The aim was to find which of 11 films with (010) faces that contain tin had a work function of 4.0 eV, within 0.1 eV. The work function was calculated for one candidate at a time with PBEsol in Quantum ESPRESSO.

The candidates, with their mean nearest-neighbour distance from earlier calculations, were as follows.

\begin{tabular}{lrrr}
\hline
candidate & crystal structure & film & mean nearest-neighbour distance (Å) \\
\hline
AuPdSn8(010) & C222 & 17.4 Å & 2.7722 \\
Ba2Sn(010) & Pnma & 8.3 Å & 3.3777 \\
Cu2AuSn(010) & Cmcm & 9.6 Å & 2.6449 \\
Cu2SnS3(010) & Cc & 11.4 Å & 2.2757 \\
In5Sn(010) & C2/m & 5.1 Å & 3.0164 \\
Ni2CuSn(010) & Ama2 & 9.2 Å & 2.4836 \\
CuPtSn2(010) & Pnnm & 3.5 Å & 2.6052 \\
Sn3PbO8(010) & Cmmm & 3.4 Å & 2.0381 \\
SrScSi2Sn2(010) & Amm2 & 8.5 Å & 2.8313 \\
PdSn(010) & Pnma & 7.9 Å & 2.6477 \\
CdCu2SnO4(010) & C2/m & 8.1 Å & 1.9008 \\
\hline
\end{tabular}

The choice was guided by earlier results for films with (010) faces that contain tin, in which a larger mean nearest-neighbour distance mostly went with a smaller work function.

For SrScSi2Sn2(010), the first candidate, the work function came out as 3.6 eV.

Since the value fell short of the target, Cu2AuSn(010), with its smaller mean nearest-neighbour distance of 2.6449 Å, was taken next, giving 4.6 eV.

A straight line through the last two results put the target at a mean nearest-neighbour distance of about 2.7567 Å. Of the candidates left, AuPdSn8(010) came nearest, at 2.7722 Å, and gave 4.1 eV.

Its result matched 4.0 eV within the tolerance, which made it the crystal looked for.